Which of the crystals of space group R3m has the required maximum zone-centre phonon frequency without LO shift

We look among 13 crystals of space group R3m for one with a maximum zone-centre phonon frequency without LO shift of 172.4 cm⁻¹, to within 20.0 cm⁻¹. Each candidate is calculated separately with PBE in VASP 6.6.1. From earlier calculations, the mean nearest-neighbour distance of each candidate is already known:

| candidate | mean nearest-neighbour distance (Å) |
|---|---|
| Mg2Zn2HgTe5 | 2.745 |
| Y2Pt2BiSb | 2.858 |
| YSc2AlN4 | 2.236 |
| MgGeSeS | 2.680 |
| SrZrHfSnO6 | 2.129 |
| MgCdTeS | 2.627 |
| GeSnSe2 | 2.802 |
| KScTeS | 2.871 |
| Al2Ga3SbAs4 | 2.502 |
| NbVPC | 2.219 |
| AlIn4As2P3 | 2.539 |
| Si4PbC5 | 1.913 |
| GaIn4Sb3P2 | 2.654 |

Earlier results for crystals of space group R3m show that those with a larger mean nearest-neighbour distance mostly have a lower maximum zone-centre phonon frequency without LO shift. We use this to guide the choice of the next candidate.

First up is Si4PbC5, with a calculated maximum zone-centre phonon frequency without LO shift of 903.6 cm⁻¹.

Too high. We move to a crystal with a larger mean nearest-neighbour distance, namely Y2Pt2BiSb (2.858 Å), which gives 183.8 cm⁻¹.

Y2Pt2BiSb, at 183.8 cm⁻¹, is close enough to 172.4 cm⁻¹, and the search ends.